Adjustment of biaxial strain in the (111) plane to reach a prescribed density for Si (diamond)

The biaxial strain in the (111) plane at which the density of Si (diamond) reaches 2.325 g/cm³ within 0.009 g/cm³ is sought. It is determined by PET-OMat-S calculations with UPET. Runs are restricted to -2.4, -1.2, 0, +1.2 and +2.4 %, and no other settings can be used.

Starting at 0 %, the result is 2.284 g/cm³. It is known that stretching a crystal usually lowers its density. With the current value too low, -1.2 % was therefore chosen next, and 2.328 g/cm³ was obtained. Since the target is reached within the tolerance, the search is complete. Interpolating between the runs, a value of exactly 2.325 g/cm³ is expected at about -1.12 %.